Task: find which of 10 crystals of space group R3m has a minimum direct gap of 2.8 eV, within 0.1 eV. The minimum direct gap is calculated for one candidate at a time with PBEsol in Quantum ESPRESSO 7.5. The following table gives the mean atomic mass of every candidate, known in advance.

\begin{tabular}{lr}
\hline
candidate & mean atomic mass (u) \\
\hline
Pb4Te2SeS & 149 \\
Zr2AuRhSn2 & 120 \\
MgZnCd3Te5 & 106 \\
Mg4HgS5 & 46 \\
Zn3Cd2Se5 & 82 \\
CsS3I & 71 \\
MgAlGa3CdSe8 & 72 \\
GaB4N5 & 18 \\
Si7GeC8 & 23 \\
AlBSbAs & 59 \\
\hline
\end{tabular}

Earlier results for crystals of space group R3m indicate that those with a higher mean atomic mass mostly have a smaller minimum direct gap, and the search uses this.

The search starts with Pb4Te2SeS, whose minimum direct gap comes out as 1.2 eV.

The result lies below the target, so the search moves to a lower mean atomic mass. CsS3I, at 71 u, gives 1.4 eV.

This is too low, so the next candidate has a lower mean atomic mass: GaB4N5, with 18 u. It gives 2.9 eV.

The search stops here, since this crystal matches 2.8 eV.